SrHCl (P4/nmm): share of Cl replaced by Br for a specified band gap

This search finds the share of Cl replaced by Br for which SrHCl (P4/nmm) reaches a band gap of 3.68 eV, with a tolerance of 0.01 eV. Runs use PBEsol in VASP. The answer must come from runs at 0, 25, 50, 75 and 100 %, since these are the only settings that can be computed.

Starting at 75 % gives 3.55 eV.

The first value was too low. A run at 50 %, made to find the direction, gives 3.67 eV. That meets the target within the tolerance. The search stops here after two runs.